## The formation energy of crystals that contain tungsten: looking for a match

The task is to find, among 15 crystals that contain tungsten, one whose formation energy equals −0.70 eV/atom to within 0.03 eV/atom. Candidates are calculated one after another with rev-vdW-DF2, using Quantum ESPRESSO.

The candidates are listed below together with their mean atomic mass, which is known beforehand.

| candidate | structure | mean atomic mass (u) |
|---|---|---|
| TaW3Te8 | Imm2 | 146.11 |
| WSnS4 | P3m1 | 71.80 |
| ZrWSe2S2 | P3m1 | 82.85 |
| W2Se3S | P-3m1 | 106.11 |
| WS2 | R3m | 82.65 |
| TiW4 | R-3m | 156.65 |
| WMoTe4 | Pmmn | 131.70 |
| ReWMo2Te8 | Pmm2 | 131.90 |
| V3WTe7Se | Pm | 109.07 |
| NbW3Te3Se5 | P3m1 | 118.51 |
| HfWSe4 | P3m1 | 113.04 |
| W3MoTe2SeS5 | Pm | 95.16 |
| Nb2WMoTe8 | Pmm2 | 123.87 |
| W3MoTeSe7 | P3m1 | 110.66 |
| Ti3WTe8 | Imm2 | 112.35 |

Previous results for crystals that contain tungsten reveal that the mean atomic mass and the formation energy tend to rise together, those with a higher mean atomic mass mostly having a higher formation energy. This helps to narrow the search.

1. The search starts with Nb2WMoTe8, which gives −0.27 eV/atom.
2. Too high, then. Moving to a lower mean atomic mass leads to W3MoTe2SeS5 (95.16 u), for which the calculation returns −0.68 eV/atom.

That matches the target of −0.70 eV/atom, so this crystal is the one being looked for.